Which of the single layers reaches the wanted electron affinity

This search goes through 9 single layers to find an electron affinity of 4.4 eV, within 0.1 eV. One candidate is calculated at a time, using PBEsol+D3 in GPAW. The structures were relaxed with a different method, PBE+D3(BJ), before these calculations.

The band gap of each candidate is known from earlier calculations:

| candidate | band gap (eV) |
|---|---|
| SiP | 1.8 |
| SiS2 | 3.2 |
| Mg2H2O3 | 2.8 |
| Mg2SnBr6 | 2.8 |
| SnS2 | 1.5 |
| Bi2Se3 | 0.8 |
| CdCl2 | 4.0 |
| GeS2 | 1.4 |
| Mg2BrCl3 | 5.5 |

For single layers, earlier results show that the electron affinity is mostly smaller where the band gap is larger. This helps in choosing which candidate to try.

The search starts with SnS2, which gives 5.2 eV. That is too high, so the next candidate has a larger band gap: Mg2H2O3, with 2.8 eV. It gives 1.0 eV. A straight line through the last two results puts the target at a band gap of about 1.7 eV. Of the remaining candidates, SiP comes nearest, with 1.8 eV, and gives 4.0 eV. No match was found. Judging by the results so far and the rule behind the search, the band gap of the wanted crystal should lie between 1.5 eV and 1.8 eV. No candidate left to try has a band gap in that interval. The closest was SiP, at 4.0 eV.